The search covers 14 crystals that contain rubidium, looking for a band gap of 5.5 eV within 0.2 eV. I calculated the band gap for one candidate at a time, with r2SCAN in GPAW 26.7.0.

Previous calculations provide the formation energy of all candidates, as follows:

```
candidate        structure  formation energy (eV/atom)
RbKSr2Cl6             Cmmm                       −2.57
Cs3RbAu7Sn2            R3m                       −0.42
RbIrS2                R-3m                       −0.53
RbCdHCO3             P-6m2                       −1.27
Rb2PtSi2             P-3m1                       −0.09
Cs3RbH4              Pm-3m                       −0.26
RbK2ScCl6            Fm-3m                       −2.28
Rb2PtC2              P-3m1                       −0.21
Rb2KInF6             Fm-3m                       −2.97
Cs3RbLi2In2Cl12        R3m                       −1.96
RbK2BiCl6            Fm-3m                       −1.73
Rb2AgSbBr6           Fm-3m                       −1.30
RbS3Br                 R3m                       −0.44
RbAu3S2               C2/m                       −0.38
```

A helpful pattern from earlier work on crystals that contain rubidium is that those with a higher formation energy mostly have a smaller band gap. We can use that to decide which candidate to try.

Starting with RbIrS2, the calculated band gap is 0.0 eV.

That is too low, so the next candidate should have a lower formation energy: RbKSr2Cl6, with a formation energy of −2.57 eV/atom. It gives 5.5 eV.

This is close enough to the target of 5.5 eV, so the search ends here, after two runs.